This entry searches 13 crystals that contain germanium for one with an effective electron mass of 1.296 mₑ, within 0.030 mₑ. Each candidate is calculated in turn with mBJ in VASP 6.6.1. All calculations start from structures that had already been relaxed with PBE.

Earlier calculations already give the minimum direct gap for every candidate, as listed here.

```
candidate   structure  minimum direct gap (eV)
SiGePb2O8        C2/m                      0.5
ScTaGe2O6       Fm-3m                      2.6
Hf2GeO6            C2                      7.1
ZrTiGe2O6      P4/mmm                      2.5
Mg2ZrGeO6          R3                      5.5
Si4GeSnO12         C2                      5.8
SiGeSn2O8        Pmmm                      2.5
Zn2SiGeN4          Pc                      3.5
Si2GeO6            C2                      7.0
Mg2GeSnN4          Pc                      3.0
MgGeSn2O6          R3                      2.8
Zr2HfGeO8        Pmm2                      2.2
Hf3Ge3N8         Imm2                      2.0
```

Among crystals that contain germanium, a larger minimum direct gap has mostly gone with a larger effective electron mass in earlier results. That is a useful guide for picking the next candidate.

A first calculation for Mg2ZrGeO6 yields an effective electron mass of 0.913 mₑ.

The value falls short, so the search turns to Hf2GeO6, whose minimum direct gap is larger at 7.1 eV. Its result is 1.305 mₑ.

This crystal is within the tolerance, and the search is complete.